Finding a crystal with a chosen change in volume per atom among point defects in crystals that contain sulfur

Which of 11 point defects in crystals that contain sulfur has a change in volume per atom of -0.5 %, within 0.1 %? We calculate the change in volume per atom with r2SCAN in the unnamed plane-wave code, one candidate after another. For each candidate, the distance to the site's neighbours is already known from earlier calculations:

| candidate | crystal structure | defect | mean distance to neighbours (Å) |
|---|---|---|---|
| TiS | WC type | Mo-doped, cell of 36 atoms | 2.4847 |
| Mg2Zn2SiGeS8 | C2/m | Li-doped, cell of 28 atoms | 2.5119 |
| MgCu2SiS4 | Pmn2_1 | Se-doped, cell of 32 atoms | 2.4091 |
| CdAg2SnSeS3 | Cm | Zn-doped, cell of 32 atoms | 2.3935 |
| Cd3Se2S | Cm | 25% Br | 2.8772 |
| Mg3Zn2S5 | I4/mmm | 16.7% Ag | 2.6118 |
| Ag2HgGeTe3S | Cm | Br-doped, cell of 32 atoms | 2.7694 |
| CrCuS2 | R3m | Ni-doped, cell of 28 atoms | 2.4722 |
| CdHgS2 | Pna2_1 | Cu-doped, cell of 32 atoms | 2.3078 |
| Zn2Cd2HgS5 | R3m | Ag-doped, cell of 40 atoms | 2.5267 |
| PdS | P4_2/m | Sb-doped, cell of 32 atoms | 2.5513 |

Earlier results for point defects in crystals that contain sulfur show that those with a larger distance to the site's neighbours mostly have a larger change in volume per atom. This guides the choice of candidates. We calculate Mg3Zn2S5 with 16.7% Ag first and obtain 0.4 %. We continue with Ag-doped Zn2Cd2HgS5, whose distance to the site's neighbours is smaller at 2.5267 Å, because the last result is too high. This yields 0.6 %. For Ag-doped Zn2Cd2HgS5, the result departs from the target despite the rule of thumb. The distance to the site's neighbours alone does not determine the outcome. To bring the result down, we take a crystal with a smaller distance to the site's neighbours, namely Ni-doped CrCuS2 at 2.4722 Å. Its result is -0.5 %. With this value within the tolerance, the search has found its crystal after three runs.